For CeO2 (fluorite), the mean nearest-neighbour distance depends on the strain along [111] under uniaxial stress. The aim is to find the setting that gives 2.359 Å within a tolerance of 0.001 Å, and PET-OMat-S calculations in UPET 0.3.1 are used for this. The settings at which a calculation may be performed are restricted to 0, +1.5, +3 and +4.5 %.

The first run, at +4.5 %, gives 2.347 Å. The value from the first run, made at a limiting setting, is too low. The search is thus confined to one side, and +1.5 % is tried next, giving 2.359 Å. With 2.359 Å at +1.5 %, the result lies within the tolerance, and the search is ended after two runs.